Finding the strain along [11-20] under uniaxial stress that gives In3Ni2 (P-3m1) a chosen density

We want to find the strain along [11-20] under uniaxial stress at which In3Ni2 (P-3m1) has a density of 8.881 g/cm³, within 0.005 g/cm³. To find it, we use calculations with r2SCAN+rVV10, carried out in the unnamed plane-wave code. Calculations are available only at the following settings: -1.6, -0.8, 0, +0.8 and +1.6 %.

The search begins at 0 %, where the result is 8.839 g/cm³.

The value so far is too low. Since stretching a crystal usually lowers its density, the next setting should lie on the side this indicates, so we try -1.6 %. It gives 8.893 g/cm³.

Since the target falls between the values at -1.6 % and 0 %, we try -0.8 %, which lies between them, and obtain 8.867 g/cm³.

The target of 8.881 g/cm³ lies between the results for -1.6 % and -0.8 %, which are neighbouring settings, but neither result is within the tolerance. The closer of the two is -1.6 %, at 8.893 g/cm³. A straight line between the two results reaches the target at about -1.23 %.